# The effective hole mass of crystals that contain germanium and the search for a prescribed value

An effective hole mass of 1.08 mₑ, within 0.07 mₑ, is to be found among 12 crystals that contain germanium. Calculations with PBE in VASP 6.6.1 are carried out for one candidate at a time. Earlier calculations provide the band gap for every candidate. These values are collected in the following table.

| candidate | band gap (eV) |
|---|---|
| Hf2SiGeO8 (Immm) | 1.562 |
| MgGeC2N4 (C2/m) | 0.987 |
| HfGeO4 (I-4m2) | 2.763 |
| MgGeSn2O6 (R3) | 1.909 |
| HfGeO4 (Pnc2) | 3.035 |
| ScNbGe2O6 (Amm2) | 2.947 |
| Zn2SiGeP4 (I-4) | 1.168 |
| K2Hg3Ge2Se8 (C2) | 1.016 |
| ZrGeO4 (P2_12_12) | 2.870 |
| TlGeI3 (P2_1/m) | 1.947 |
| MgZn3Ge2Sn2N8 (P1) | 0.968 |
| Si6Ge (R3m) | 0.505 |

Earlier results for crystals that contain germanium show that those with a larger band gap mostly have a larger effective hole mass. This is used to guide the choice of candidates.

The calculation is first performed for Hf2SiGeO8, yielding an effective hole mass of 1.70 mₑ. The value is too high. The next candidate is therefore K2Hg3Ge2Se8, whose band gap is smaller, at 1.016 eV, and for which 1.05 mₑ is obtained. The result lies within the tolerance of the target, so this is the crystal that was looked for, and the search is concluded after two runs.